# Matching a set change in volume per atom within a group of indium-doped crystals

The search looks among 15 indium-doped crystals for one with a change in volume per atom of 1.35 %, within 0.07 %. Each candidate is calculated in turn with r2SCAN+SOC in the unnamed plane-wave code. Earlier calculations give the distance to the site's neighbours of each candidate. The table below lists them.

| candidate | crystal structure | defect | mean distance to neighbours (Å) |
|---|---|---|---|
| TiSnPb2O6 | P4mm | In-doped, cell of 40 atoms | 2.1920 |
| Pd5SnP | P4/mmm | In-doped, cell of 28 atoms | 2.8512 |
| ZnGeP2 | I-42d | In-doped, cell of 40 atoms | 2.5241 |
| CdP2 | Pna2_1 | In-doped, cell of 24 atoms | 2.6102 |
| Cu2HgSiTe4 | I-42m | In-doped, cell of 40 atoms | 2.7826 |
| BeAg2SiS4 | I-4 | In-doped, cell of 40 atoms | 2.4435 |
| HfTiSiC | Pm | In-doped, cell of 32 atoms | 2.7146 |
| Ti3WSi8 | Amm2 | In-doped, cell of 36 atoms | 2.6355 |
| BN | wurtzite | In-doped, cell of 72 atoms | 1.9207 |
| Cu2HgGeS4 | Pmn2_1 | In-doped, cell of 32 atoms | 2.4557 |
| TaAl3 | I4/mmm | In-doped, cell of 36 atoms | 2.8714 |
| MnAl12 | Im-3 | In-doped, cell of 26 atoms | 2.8520 |
| Ba3Al3Ga2 | P6_3/mmc | In-doped, cell of 32 atoms | 2.8550 |
| MgGeP2 | I-42d | In-doped, cell of 40 atoms | 2.5264 |
| AlCo | CsCl type | In-doped, cell of 32 atoms | 2.5225 |

Earlier results for indium-doped crystals suggest a rule. A larger distance to the site's neighbours mostly comes with a smaller change in volume per atom. Candidates were chosen with this in mind. First, In-doped HfTiSiC is tried. It gives a change in volume per atom of 2.07 %. This is too high. A crystal with a larger distance to the site's neighbours is next. This is In-doped TaAl3, with a distance to the site's neighbours of 2.8714 Å. It gives 1.15 %. A linear estimate from the last two results gives a distance to the site's neighbours of about 2.8373 Å. The closest remaining crystal is In-doped Pd5SnP, at 2.8512 Å. Its result is −0.19 %. In-doped Pd5SnP does not follow the rule of thumb. Its result lies further from the target. Other factors besides the distance to the site's neighbours play a part. The search continues. Since the value is too low, the next crystal needs a smaller distance to the site's neighbours. In-doped Cu2HgSiTe4 has a distance to the site's neighbours of 2.7826 Å. Its calculated value is 1.34 %. This crystal is therefore the one sought.